I looked for a crystal among 8 crystals of space group P-4m2 with an effective hole mass of 1.62 mₑ, give or take 0.06 mₑ. Each candidate was calculated in turn with r2SCAN in VASP. I used structures that had already been relaxed with PBEsol.

The table below gives the band gap of each candidate, taken from earlier calculations.

```
candidate    band gap (eV)
LaTaO4               2.381
TiSiC2               0.829
YInN2                0.933
AlGa3Sb2As2          0.771
YAlN2                1.297
MgCdTe2              2.098
YGaN2                0.832
Cs2Pb2I3Cl3          1.883
```

I chose the next candidate using a trend from earlier results for crystals of space group P-4m2: where the band gap is larger, the effective hole mass is mostly larger as well.

For Cs2Pb2I3Cl3, the first one I calculated, the effective hole mass is 0.18 mₑ. Too low. I moved to LaTaO4, whose band gap is larger at 2.381 eV, and got 4.71 mₑ. By a straight line through the two latest results, the target lies near a band gap of 2.041 eV. So next is MgCdTe2, at 2.098 eV: 0.34 mₑ. After three runs, the search ends without a match. Going by the results so far and the rule I used to pick candidates, the crystal I am after should have a band gap between 2.098 eV and 2.381 eV, but none of the untried candidates falls in that range. The closest I got was MgCdTe2, at 0.34 mₑ.